### Searching crystals of space group C2/c for a target minimum direct gap

Which of 9 crystals of space group C2/c has a minimum direct gap of 1.2 eV, within 0.1 eV? We calculate the minimum direct gap for one candidate at a time, with PBE in CP2K. We take the structures as relaxed with PBEsol. Each candidate comes with a known mean atomic mass, listed below.

| candidate | mean atomic mass (u) |
|---|---|
| CaZnSi2O6 | 25.8 |
| CaC2 | 21.4 |
| MgSiO3 | 20.1 |
| NbAlO4 | 30.6 |
| MgH2SeO5 | 20.6 |
| TaAlO4 | 45.3 |
| CsSbO2 | 71.7 |
| CsReN2F2 | 64.2 |
| Li2HfO3 | 40.1 |

We draw on earlier results for crystals of space group C2/c. In these, a higher mean atomic mass mostly means a smaller minimum direct gap. That steers the choice.

Candidate one is NbAlO4. The calculation gives 2.8 eV. The result lies above the target. The next candidate needs a higher mean atomic mass. We take CsReN2F2 (64.2 u) and get 1.2 eV. So this crystal is the one we want. The search ends.